### Search for a given defect formation energy among point defects in crystals that contain zirconium

Among 11 point defects in crystals that contain zirconium, one is sought whose defect formation energy equals 5.554 eV, to within 0.400 eV. Candidates are calculated one after another with MACE-MPA-0, using MACE. For each candidate the outward shift of the neighbours is known from prior calculations, as set out below.

\begin{tabular}{lrrr}
\hline
candidate & crystal structure & defect & mean outward shift of neighbours (Å) \\
\hline
ZrNbCN & P4/mmm & C vacancy, cell of 31 atoms & 0.084 \\
ZrTi2N3 & I4/mmm & Zr vacancy, cell of 29 atoms & 0.051 \\
ZrHf3O8 & Pmm2 & Hf vacancy (site 1 of 2), cell of 23 atoms & 0.332 \\
Zr4CN3 & Pmmm & C vacancy, cell of 31 atoms & 0.078 \\
Zr6CN5 & P-3m1 & N vacancy (site 1 of 3), cell of 35 atoms & 0.066 \\
ZrTa3C4 & P2\_1/m & Ta vacancy (site 2 of 3), cell of 31 atoms & 0.079 \\
ZrHf2TiO8 & Pmm2 & O vacancy (site 8 of 8), cell of 23 atoms & 0.081 \\
ZrHfTiN3 & P3m1 & Hf-on-Ti antisite, cell of 24 atoms & 0.030 \\
Zr2HfTiO8 & Cmm2 & O vacancy (site 2 of 4), cell of 23 atoms & 0.173 \\
ZrFe4P2 & P4\_2/mnm & Fe vacancy, cell of 27 atoms & -0.036 \\
NaLaZr2O6 & Imm2 & La vacancy, cell of 39 atoms & 0.335 \\
\hline
\end{tabular}

Among point defects in crystals that contain zirconium, previous calculations indicate that a larger outward shift of the neighbours generally accompanies a higher defect formation energy. The search is directed accordingly.

The first candidate is the Hf-on-Ti antisite in ZrHfTiN3, and its defect formation energy comes out at -0.144 eV.

The value lies below the target. The next candidate is therefore the O vacancy in Zr2HfTiO8, with a larger outward shift of the neighbours of 0.173 Å, and its calculation yields 5.549 eV.

Accordingly, this is the crystal sought, and no further candidates need to be examined.